Target: a transverse speed of sound of 2.03 km/s, within 0.05 km/s. The candidates are 14 crystals that contain gold. Their transverse speed of sound is calculated one by one with PET-MAD-S 1.6 in UPET.

The table below shows the mean nearest-neighbour distance for each candidate. These values come from earlier calculations.

```
candidate           structure  mean nearest-neighbour distance (Å)
Cs2CdAu4S4               Ibam                               2.5721
Cs4Au4I7Br5              Cmm2                               2.8771
Ag3Au              Cu3Au type                               2.9186
Li3AuI4                I4/mmm                               2.9335
In5AuS8                 F-43m                               2.5162
CuAuPdSn2                P3m1                               2.6882
AlAuN2                    R3m                               1.9507
AuSn3              Cu3Au type                               3.2342
Ag3Au3Sn2                Pmm2                               2.9032
NaAuS2               I4_1/amd                               2.4623
InAuSn2                 P-3m1                               2.8844
MgAuF3       cubic perovskite                               2.1319
CuAuGe2                 P-3m1                               2.5388
Au2Bi             cubic Laves                               3.0055
```

Earlier results cover crystals that contain gold. In them, a lower transverse speed of sound usually accompanies a larger mean nearest-neighbour distance. That trend guides which candidate comes next.

The opening candidate is Cs2CdAu4S4, with a result of 1.14 km/s. Too low. The next pick is AlAuN2, whose mean nearest-neighbour distance is smaller, at 1.9507 Å. The result is 2.33 km/s. Drawn straight through the last two results, the line meets the target near 2.1074 Å in mean nearest-neighbour distance. MgAuF3 comes nearest of the rest, at 2.1319 Å. The value is 2.25 km/s. The result is too high. Next comes In5AuS8, with a larger mean nearest-neighbour distance of 2.5162 Å. Its value is 2.01 km/s. This is the crystal sought. The search is complete.